For YClO (P4/nmm), we seek the biaxial strain in the (110) plane that brings the minimum direct gap to 6.675 eV, allowing a deviation of 0.010 eV. The values come from GPAW 26.7.0 calculations with HSE06@PBE. Before these calculations, all structures were relaxed with PBE. Calculations are available at 0, +1.5, +3 and +4.5 % and at no other settings.

A first calculation is made at 0 % and returns 6.705 eV.

The first run was placed at one end of the range of settings, and its result came out too high. Only settings on one side are left to try, so the search moves to +1.5 %, which gives 6.681 eV.

This lies within the tolerance of the target, and the search ends after two runs.